### Finding a crystal with a set maximum gap near the Fermi level among indium-doped crystals

Target: a maximum gap near the Fermi level of 0.7 eV, with a tolerance of 0.1 eV. Candidates: 8 indium-doped crystals. Each is calculated in turn with r2SCAN in the unnamed code.

For each candidate, the distance to the site's neighbours from earlier calculations is listed here.

```
candidate   crystal structure                      defect  mean distance to neighbours (Å)
Al2Ga5Sb7                Imm2  In-doped, cell of 28 atoms                             2.80
ZnH4SeN2                 P2_1  In-doped, cell of 32 atoms                             2.37
Al5GaAs2P4               P3m1  In-doped, cell of 48 atoms                             2.54
SiC               zinc blende  In-doped, cell of 54 atoms                             2.12
ScTaPb2O6                Amm2  In-doped, cell of 30 atoms                             2.23
MgZnO2                 P4/mmm  In-doped, cell of 32 atoms                             2.20
CuBC4N4                 P-43m  In-doped, cell of 40 atoms                             2.07
AlGaBAs3                 P3m1  In-doped, cell of 54 atoms                             2.54
```

Earlier results for indium-doped crystals point to a trend. A larger distance to the site's neighbours mostly comes with a smaller maximum gap near the Fermi level, so we pick candidates accordingly.

The calculation for In-doped ScTaPb2O6, our first candidate, gives a maximum gap near the Fermi level of 1.1 eV.

The last value is too high. A larger distance to the site's neighbours points to In-doped ZnH4SeN2, at 2.37 Å, which gives 1.9 eV.

With In-doped ZnH4SeN2, the value moved the wrong way despite the guide, which shows that the distance to the site's neighbours does not decide everything. We carry on. Since we are above the target, we look for a larger distance to the site's neighbours. For In-doped Al2Ga5Sb7 it is 2.80 Å, and the result is 0.7 eV.

The result is close enough to 0.7 eV, so we have found the crystal we were after.